Using Tersoff in LAMMPS, I look for the strain along [010] under uniaxial stress at which the volume per atom of SiGe (Cm) equals 21.344 Å³, within 0.030 Å³. I can only run the calculations at -2.4, -1.2, 0, +1.2 and +2.4 %, so the answer must be picked from these settings.

I start at 0 % and get 21.274 Å³.

The current result is too low. I use the fact that stretching a crystal usually gives it more volume to choose the side, and run +2.4 %. The result is 21.566 Å³.

The runs at 0 % and +2.4 % lie on either side of the target. I pick +1.2 % between them and get 21.419 Å³.

The search ends without a match. The target of 21.344 Å³ lies between the results for 0 % and +1.2 %, which are neighbours, yet both miss the tolerance. I report 0 % as the closest, with 21.274 Å³. Interpolating linearly between the two gives about +0.6 %.

Here are all of these runs in one table, in the order I carried them out.

\begin{tabular}{lr}
\hline
strain (\%) & volume per atom (Å³) \\
\hline
0 & 21.274 \\
2.4 & 21.566 \\
1.2 & 21.419 \\
\hline
\end{tabular}